## Selecting one of the crystals that contain arsenic by its longitudinal speed of sound

Calculations with PBEsol in SIESTA are run on 12 crystals that contain arsenic, one after the other, until one has a longitudinal speed of sound of 4.815 km/s within 0.070 km/s.

The mean atomic mass of each candidate is already known. It is listed below.

```
candidate            mean atomic mass (u)
NaLi2As (Heusler)                      28
In2SbAs (P-4m2)                       107
Ga3InAs4 (P-43m)                       78
Mg6AsP3 (R-3m)                         31
Li4Mg4BiAs3 (P-43m)                    47
AlGa2As3 (I-4m2)                       65
In3AsP2 (I-4m2)                        80
CdAsP (I2_12_12_1)                     73
Li3As (P6_3/mmc)                       24
Al4SbAs3 (P-43m)                       57
CdSnAs2 (P-4m2)                        95
Al3CuAs2Te2 (P-4m2)                    69
```

Earlier data on crystals that contain arsenic show a trend. A higher mean atomic mass mostly comes with a lower longitudinal speed of sound. The search begins with AlGa2As3. The calculated longitudinal speed of sound is 5.193 km/s. Too high. Next is Ga3InAs4, whose mean atomic mass is higher at 78 u. The result is 4.238 km/s. Drawing a straight line through the last two results gives a mean atomic mass near 70 u. Next is Al3CuAs2Te2, with 69 u. It gives 4.820 km/s. That is within the tolerance, so this crystal is the one sought. The search took three runs.